# Finding the pressure that gives NaZn2 (P6/mmm) a target density of states near the Fermi level

Here we search for the pressure that brings the density of states near the Fermi level of NaZn2 (P6/mmm) to 0.247 states/eV per atom within 0.005 states/eV per atom, using LDA in FLEUR MaX-R8.1. The crystal structures were relaxed beforehand with a different method, PBEsol. Keep in mind that runs are possible only at 0, 4, 8 and 16 GPa.

We begin with 0 GPa, which gives 0.342 states/eV per atom. The first run used a setting at one end of the range, and its value came out too high. That leaves only settings on one side, so the next run uses 8 GPa, which gives 0.268 states/eV per atom. The last step went the right way but not far enough, so we go further, to 16 GPa. This gives 0.250 states/eV per atom. Since this lies within the tolerance, we stop here.